# Selecting a crystal from crystals that contain arsenic by its maximum zone-centre phonon frequency without LO shift

Among 11 crystals that contain arsenic, a crystal with a maximum zone-centre phonon frequency without LO shift of 257.84 cm⁻¹ is sought, with a tolerance of 10.00 cm⁻¹. Each candidate is calculated in turn, using MACE-MPA-0 in MACE 0.3.16.

The candidates are listed below together with their mean nearest-neighbour distance. Each value is taken from earlier calculations.

\begin{tabular}{lrr}
\hline
candidate & structure & mean nearest-neighbour distance (Å) \\
\hline
BaNi2SbAs & I4mm & 2.63 \\
Ga5SbAs2P2 & R3m & 2.44 \\
GaIn4AsP4 & Imm2 & 2.55 \\
AlGa4As5 & R3m & 2.48 \\
Ga5As2P3 & R3m & 2.41 \\
Al5Ga5As2C6 & P3m1 & 2.06 \\
SbAsTe2Se & Imm2 & 2.93 \\
InAs & rock salt & 2.86 \\
Na2MnCoAs2 & P-4m2 & 2.60 \\
Al3As2P & Imm2 & 2.41 \\
In5Sb2As3 & I-4m2 & 2.74 \\
\hline
\end{tabular}

Earlier results for crystals that contain arsenic point to a relation between mean nearest-neighbour distance and maximum zone-centre phonon frequency without LO shift. A larger mean nearest-neighbour distance mostly comes with a lower maximum zone-centre phonon frequency without LO shift. The search is guided by this relation.

The first calculation is for InAs. It yields a maximum zone-centre phonon frequency without LO shift of 94.04 cm⁻¹. Since the result is too low, BaNi2SbAs is chosen next for its smaller mean nearest-neighbour distance of 2.63 Å. It yields 195.88 cm⁻¹. Line through the last two results: mean nearest-neighbour distance ≈ 2.49 Å. Nearest candidate left is AlGa4As5 at 2.48 Å. It gives 333.32 cm⁻¹. A straight line through the last two results puts the target at a mean nearest-neighbour distance of about 2.56 Å. Of the crystals left, GaIn4AsP4 comes nearest (2.55 Å) and gives 327.68 cm⁻¹. The result is above the target. The next candidate, Na2MnCoAs2, has a larger mean nearest-neighbour distance of 2.60 Å and gives 223.41 cm⁻¹. The search closes here without a result. The rule that guided it, applied to the values obtained, calls for a mean nearest-neighbour distance from 2.55 Å to 2.60 Å. No untried candidate lies in that range. Of the crystals computed, Na2MnCoAs2 came closest, with 223.41 cm⁻¹.